### Search among crystals that contain tungsten for a specified mean nearest-neighbour distance

The aim is to identify, among 13 crystals that contain tungsten, one whose mean nearest-neighbour distance equals 1.9451 Å within 0.0300 Å. Each candidate is calculated separately in GPAW using PBEsol.

Each candidate is listed below with its previously known mean atomic mass.

<table>
<tr><th>candidate</th><th>mean atomic mass (u)</th></tr>
<tr><td>AlCuW2O8 (P2)</td><td>48.9</td></tr>
<tr><td>W5MoSi3C3 (P31m)</td><td>94.6</td></tr>
<tr><td>TiWN (P4/nmm)</td><td>81.9</td></tr>
<tr><td>WB2 (P6/mmm)</td><td>68.5</td></tr>
<tr><td>Re2WMoO12 (P4mm)</td><td>52.8</td></tr>
<tr><td>WGeO5 (Amm2)</td><td>48.1</td></tr>
<tr><td>Ti2W3CN4 (P3m1)</td><td>71.5</td></tr>
<tr><td>WMoTeO9 (P3m1)</td><td>45.9</td></tr>
<tr><td>WMoSi2 (P-3m1)</td><td>84.0</td></tr>
<tr><td>RuW (Amm2)</td><td>142.5</td></tr>
<tr><td>WMo2 (Cmmm)</td><td>125.2</td></tr>
<tr><td>CuW (CsCl type)</td><td>123.7</td></tr>
<tr><td>TaPt2WTe8 (P2/m)</td><td>148.0</td></tr>
</table>

In earlier results for crystals that contain tungsten, those with a higher mean atomic mass have, for the most part, a larger mean nearest-neighbour distance. The selection of candidates takes this into account.

The search begins with Ti2W3CN4, for which the calculated mean nearest-neighbour distance is 2.1365 Å. That is too high, so the next candidate has a lower mean atomic mass: Re2WMoO12, at 52.8 u. It gives 1.8352 Å. Linear estimation from the two latest results points to a mean atomic mass near 59.6 u. The remaining candidate closest to this is WB2 (68.5 u), for which the result is 1.9605 Å. The result is within the tolerance, and the search ends with this crystal.